Runs with r2SCAN in VASP 6.6.1 determine at which biaxial strain in the (10-10) plane the in-plane stress of GaN (wurtzite) comes to -3.87 GPa, within 0.80 GPa. The settings open to calculation are -2, -1, +1 and +2 %, and no others.

First run at +1 %: 3.92 GPa. So far the result is too high, and because more stretching needs more tensile stress, the search moves to -1 %: -4.03 GPa.

Result at -1 %: -4.03 GPa. This meets the target of -3.87 GPa. Between the runs, -3.87 GPa is reached at about -0.96 % by interpolation.